This search asks which of 13 crystals that contain tantalum has a density of states near the Fermi level of 1.37 states/eV per atom to within 0.04 states/eV per atom. Candidates are calculated one by one with WC, using GPAW 26.7.0. For each candidate the mean nearest-neighbour distance is already known from earlier calculations:

| candidate | structure | mean nearest-neighbour distance (Å) |
|---|---|---|
| TaP | WC type | 2.5249 |
| ZrTaC | P3m1 | 2.2176 |
| TaPt | CsCl type | 2.7878 |
| TaGe | zinc blende | 2.5086 |
| TaN | NiAs type | 2.2008 |
| TaWSi2Ge2 | Cmmm | 2.6711 |
| TaPtSi | half-Heusler | 2.5811 |
| TaMnN2 | P-6m2 | 2.1245 |
| TaNbW2 | Pmmm | 2.7780 |
| TaS4 | P4/mcc | 2.2638 |
| TaNi2 | I4/mmm | 2.5756 |
| TiTaWMo | Cmm2 | 2.7055 |
| TiTaW2 | Pmmm | 2.7486 |

Earlier work on crystals that contain tantalum shows that their densities of states near the Fermi level mostly grow with their mean nearest-neighbour distances, so the mean nearest-neighbour distance of a candidate is a fair guide to its density of states near the Fermi level.

First we calculate TaS4 and obtain 0.23 states/eV per atom. Too low, so we pick a larger mean nearest-neighbour distance. For TaPt, with 2.7878 Å, we get 1.35 states/eV per atom. This crystal is the one we were looking for.